Using LDA in VASP, we search for the thickness of a film with (100) faces at which the density of states near the Fermi level of TiAg (P4/nmm) equals 1.09 states/eV per atom, give or take 0.03 states/eV per atom. Calculations are available only at 4.3, 5.7, 7.1 and 8.5 Å, so the answer has to be one of these settings.

Starting at 4.3 Å, we find 1.35 states/eV per atom. The first run used a setting at the end of the available range, and its result was too high. Only settings on one side therefore remain, and the next to try is 5.7 Å, which gives 1.10 states/eV per atom. The result is therefore acceptable and no further runs are needed.